To locate the isotropic strain that brings the energy above the undeformed crystal of ScAl3 (Cu3Au type) to 14 meV/atom (tolerance 2 meV/atom), we carried out a series of PBEsol calculations with the unnamed code. Calculations are available only at the following settings: -3, -2.4, -1.8, -1.2 and -0.6 %.

An initial calculation at -2.4 % yields 27 meV/atom. Because the energy rises as the crystal is deformed further, a value that is too high indicates on which side the target lies. The next run was therefore made at -1.8 % and yielded 15 meV/atom. This agrees with the target of 14 meV/atom within the tolerance, and the search ends after two runs.